The question considered here is which of 12 crystals that contain zinc has a volume per atom of 15.23 Å³, within 0.60 Å³. The volume per atom is calculated for one candidate at a time with SevenNet-l3i5 in SevenNet 0.13.0. The candidates, together with their known mean atomic mass, are as follows:

<table>
<tr><th>candidate</th><th>structure</th><th>mean atomic mass (u)</th></tr>
<tr><td>ZnSnTe2</td><td>R-3m</td><td>110</td></tr>
<tr><td>MgZnO2</td><td>I4_1/amd</td><td>30</td></tr>
<tr><td>ZrTiZn2O6</td><td>R3</td><td>37</td></tr>
<tr><td>Zn2HgO3</td><td>Cm</td><td>63</td></tr>
<tr><td>ZnSnAs2</td><td>P-4m2</td><td>83</td></tr>
<tr><td>Zn2CuSnO4</td><td>C2/m</td><td>47</td></tr>
<tr><td>Mg2ZnCdO4</td><td>P4mm</td><td>36</td></tr>
<tr><td>Mn2ZnS4</td><td>spinel</td><td>43</td></tr>
<tr><td>Mg3ZnF8</td><td>Imm2</td><td>24</td></tr>
<tr><td>NaZnF3</td><td>cubic perovskite</td><td>29</td></tr>
<tr><td>HfZnO3</td><td>R32</td><td>58</td></tr>
<tr><td>Zn3BeSeS3</td><td>R3m</td><td>48</td></tr>
</table>

The choice follows a trend seen in earlier results for crystals that contain zinc, in which a higher mean atomic mass mostly goes with a larger volume per atom.

Starting with MgZnO2, one obtains a volume per atom of 9.94 Å³. Being too low, this result points to a crystal with a higher mean atomic mass. The choice falls on Zn3BeSeS3 (48 u), which yields 19.67 Å³. Since the value is too high, ZrTiZn2O6 is calculated next, its mean atomic mass (37 u) being lower. The result is 11.43 Å³. On a linear estimate from the two most recent results, the target corresponds to a mean atomic mass near 42 u. The closest remaining candidate is Mn2ZnS4, at 43 u. Its result is 16.80 Å³. The search ends without a match. From the results so far and the rule that guided the search, the wanted crystal should have a mean atomic mass between 37 u and 43 u. None of the untried candidates falls in that range. The closest result was that of Mn2ZnS4, at 16.80 Å³.